Locating the strain along [1-100] under uniaxial stress at which AlCu (WC type) reaches a target uniaxial stress

Search over strain along [1-100] under uniaxial stress for AlCu (WC type). Goal: uniaxial stress -2.77 GPa ± 0.30 GPa. Each run uses AM05 in VASP 6.6.1. The available settings are limited to -2, -1, +1 and +2 %.

Starting at -1 %, the calculation gives -0.95 GPa. Current result: too high. Because more stretching needs more tensile stress, the search moves to -2 %. Result: -2.83 GPa. This is within tolerance. The search ends. Interpolation between runs puts exactly -2.77 GPa at about -1.97 %.